This section searches 8 crystals that contain antimony for one with a density of 4.73 g/cm³ to within 0.09 g/cm³, calculating the density of each candidate in turn with vdW-DF-C09 in SIESTA.

The mean atomic mass of each candidate is already known:

```
candidate,structure,mean atomic mass (u)
InSb3Te5Se,Pm,119.7
BiSbTe2Se,R3m,133.0
Sc2GeSb2Te7,P-3m1,108.3
BiSb,R3m,165.4
BSbP2,P3m1,48.6
GeSbAsSe4,R3m,83.6
Ge2Sb2Te4S,R3m,103.5
LiSbSeO,R3m,55.9
```

Trend for crystals that contain antimony from earlier results: higher mean atomic mass, mostly higher density. The search follows this trend. First, BiSb is calculated, giving 8.30 g/cm³. Since the result exceeds the target, the search turns to BSbP2, whose mean atomic mass is lower, at 48.6 u. Its result is 4.51 g/cm³. The straight line through the two latest results reaches the target near a mean atomic mass of 55.4 u. The nearest candidate left is LiSbSeO, at 55.9 u, which gives 5.37 g/cm³. Search ended without a match. From the results obtained and the search rule, the wanted crystal should have a mean atomic mass between 48.6 u and 55.9 u. No untried candidate falls in this interval. Closest result: BSbP2, with 4.51 g/cm³.